## Determination of the biaxial strain in the (001) plane that gives MgZnO2 (Cm) a specified band gap

Calculations with PBEsol in VASP are used to find the biaxial strain in the (001) plane at which the band gap of MgZnO2 (Cm) comes to 1.80 eV, to within 0.01 eV. Calculations are available only at -1.5, -0.75, 0, +0.75 and +1.5 %.

A first calculation at 0 % yields 1.87 eV. Since the result exceeds the target and the direction of the dependence is not yet known, a further run follows at −0.75 %. The result there is 1.89 eV. The change went in the wrong direction, so the search turns to the opposite side. At +1.5 % the value is 1.80 eV. The result meets the target of 1.80 eV within the tolerance, so the search stops after three runs.